Among 11 crystals of space group Pm, I look for one with a density of 6.528 g/cm³, allowing 0.100 g/cm³ either way. Each candidate is calculated separately with PBE+D3(BJ) in VASP 6.6.1.

As a guide, here is the known mean atomic mass of each candidate.

\begin{tabular}{lr}
\hline
candidate & mean atomic mass (u) \\
\hline
TiW3Se6S2 & 95 \\
ZrPtP2Cl2 & 70 \\
WMo3Se8 & 92 \\
GeSnSe2S2 & 69 \\
LuNbS6 & 58 \\
Sb2AsPO8 & 40 \\
Bi3SbTe3Se3 & 137 \\
W3MoTeSe7 & 111 \\
Sn2I3Br3 & 107 \\
HfTiSe3S & 83 \\
Sb8Se5S7 & 80 \\
\hline
\end{tabular}

I choose the next candidate using a trend from earlier results: in crystals of space group Pm, a higher mean atomic mass mostly comes with a higher density.

1. First I calculate GeSnSe2S2, which gives 5.108 g/cm³.
2. The value falls short of the target, so I move to TiW3Se6S2, whose mean atomic mass of 95 u is higher. The calculation gives 8.071 g/cm³.
3. A linear estimate based on the last two results points to a mean atomic mass of about 81 u. With 80 u, Sb8Se5S7 is the closest candidate left. It gives 5.357 g/cm³.
4. Fitting a straight line through the two latest results, I estimate a mean atomic mass of about 86 u. No remaining crystal is closer than HfTiSe3S, with 83 u, which gives 6.295 g/cm³.
5. That is too low, so I turn to a crystal with a higher mean atomic mass: WMo3Se8, whose mean atomic mass is 92 u. It gives 7.563 g/cm³.

After five runs, I end the search here. Going by the results so far and the rule I used to choose candidates, the crystal I am looking for should have a mean atomic mass between 83 u and 92 u. None of the crystals I have not yet tried falls in that range. The closest I came was HfTiSe3S, with 6.295 g/cm³.